The search covers 11 crystals that contain sulfur. The goal is a minimum direct gap of 3.24 eV, within 0.07 eV. One by one, candidates get a PBE calculation in VASP 6.6.1.

One property is known from the start: the mean atomic mass. The table lists it for every candidate.

```
candidate	mean atomic mass (u)
Zr2SO3 (Pmm2)	44
CdSiGe2S5 (Cm)	50
Lu2Se2S (P-6m2)	108
Pb7Se5S2 (R-3m)	136
SiGePbS6 (P2)	56
Zr2Pb2Se5S (Amm2)	102
K6TaNbS16 (C2)	43
Al2S3 (P6_1)	30
ZrHf3S8 (P-4m2)	74
Mg2ZrSnS6 (R3)	45
HfS2 (P4_2/nmc)	81
```

Earlier results give a useful hint, at least for crystals that contain sulfur. The mean atomic masses and minimum direct gaps mostly move in opposite directions. So a candidate with a higher mean atomic mass likely has a smaller minimum direct gap. First up is K6TaNbS16, with a minimum direct gap of 0.91 eV. To bring the value up, we need a lower mean atomic mass. Al2S3 has 30 u and gives 3.26 eV. That matches the target of 3.24 eV. The search ends here, after two runs.